# Selecting from films with (100) faces that contain carbon by electron affinity

The question here is which of 9 films with (100) faces that contain carbon has an electron affinity of 4.82 eV, within 0.10 eV. The electron affinity is calculated one candidate at a time with r2SCAN in the unnamed plane-wave code.

The following table lists the mean nearest-neighbour distance of each candidate, taken from earlier calculations.

```
candidate,crystal structure,film,mean nearest-neighbour distance (Å)
SrB2C2(100),I4/mcm,10.8 Å,1.74
Si2GeSnC2(100),I-4m2,3.5 Å,1.95
HfSi4C5(100),I-4,7.1 Å,1.85
CsCSN(100),Pnma,12.3 Å,1.79
LaBC(100),I4mm,8.0 Å,1.83
SiC(100),C2/m,10.0 Å,1.72
Si2Ge3C(100),Imm2,9.1 Å,2.05
GeSn2C(100),Pmn2_1,3.9 Å,2.22
CO2(100),P4_12_12,9.9 Å,1.31
```

The choice of candidates is guided by earlier results for films with (100) faces that contain carbon, in which a larger mean nearest-neighbour distance mostly came with a larger electron affinity.

1. For CO2(100), the first crystal calculated, the result is 3.19 eV.
2. Since the value is too low, the next candidate is SrB2C2(100), with a larger mean nearest-neighbour distance of 1.74 Å. Its result is 3.14 eV.
3. The step to SrB2C2(100) increased the distance to the target. Clearly the mean nearest-neighbour distance does not account for everything, so we continue. To bring the value up, we go to a larger mean nearest-neighbour distance. The candidate Si2Ge3C(100), at 2.05 Å, gives 4.84 eV.

This crystal therefore meets the requirement, which completes the search.